**Which of the crystals of space group R3 that contain oxygen meets the density target**

The question is which of 11 crystals of space group R3 that contain oxygen reaches a density of 4.5 g/cm³, within 0.1 g/cm³. Candidates are calculated one after another using PET-OMat-S in UPET. The mean atomic mass is already known for every candidate and is listed below.

```
candidate  mean atomic mass (u)
AlRu2BiO6                    53
Li2ZrMoO6                    30
YSc3O6                       32
Cd2GePbO6                    60
Cr2BiSbO6                    53
Al3GaO6                      25
Cr2BiPO6                     44
ScGaIn2O6                    44
Li2NbBiO6                    41
Cr2BiAsO6                    48
Ti3InO6                      35
```

In crystals of space group R3 that contain oxygen, mean atomic mass is a useful guide, since earlier results mostly pair a higher mean atomic mass with a higher density. A first calculation for AlRu2BiO6 gives 7.6 g/cm³. Since the value is too high, Al3GaO6 is tried next for its lower mean atomic mass of 25 u. It gives 4.5 g/cm³. The search ends here, with this crystal as the answer.